The task is to find which of 12 crystals of three elements has a minimum direct gap of 3.659 eV, within 0.100 eV. The minimum direct gap is calculated one candidate at a time with G0W0@PBE in ABINIT. Before these calculations, the structures were relaxed with PBEsol, which is a different method from the one used for the values here.

The mean atomic mass of every candidate was known beforehand. Here it is:

```
candidate	mean atomic mass (u)
TiSiC2 (P3m1)	24.99
AlBN2 (P-4m2)	16.45
KNbO3 (cubic perovskite)	36.00
LiMgN (half-Heusler)	15.08
GaAlN2 (P4/mmm)	31.18
BaSrO2 (P4/mmm)	64.24
Al3SbAs2 (P3m1)	58.76
ScBiO3 (P3m1)	60.39
CsNa2As (Heusler)	63.45
RbZnF3 (cubic perovskite)	41.57
BaLiSb (P-6m2)	88.68
YPtSb (half-Heusler)	135.25
```

The choice is guided by earlier results for crystals of three elements: in those, a higher mean atomic mass mostly came with a smaller minimum direct gap.

1. The search begins with YPtSb. Its minimum direct gap is 0.737 eV.
2. The value is too low. Going to a lower mean atomic mass leads to BaLiSb at 88.68 u, which gives 1.119 eV.
3. Since the value falls short, the next candidate is Al3SbAs2, whose mean atomic mass of 58.76 u is lower. The result is 1.319 eV.
4. The result is below the target. I therefore moved to a crystal with a lower mean atomic mass, namely TiSiC2 (24.99 u), which gives 1.682 eV.
5. Too low, so the next choice is a crystal whose mean atomic mass is lower. That is LiMgN, at 15.08 u, and it comes out at 3.662 eV.

That does it: LiMgN gives 3.662 eV, within range of 3.659 eV, after five runs in total.